**Maximum atomic spin moment of Mn3Co3AsP2 (P-62m) as a function of shear strain between [1-100] and [11-20]: locating a target value**

This section determines, by PBE calculations in CP2K, the shear strain between [1-100] and [11-20] that brings the maximum atomic spin moment of Mn3Co3AsP2 (P-62m) to 3.260 μB with a tolerance of 0.005 μB. Calculations can be run only at the following settings: 0, +2.25, +4.5 and +6.75 %.

The first run, at 0 %, gives 3.219 μB. Next is +4.5 %, which gives 3.292 μB. It was chosen because the first run, at an extreme of the range, gave a value below the target, so only one side of the range was left to search.

On a linear estimate from the two most recent runs, the target lies near +2.5 %. A run at +2.25 %, the nearest available setting, gives 3.258 μB. This is within tolerance of the target, so the search ends here.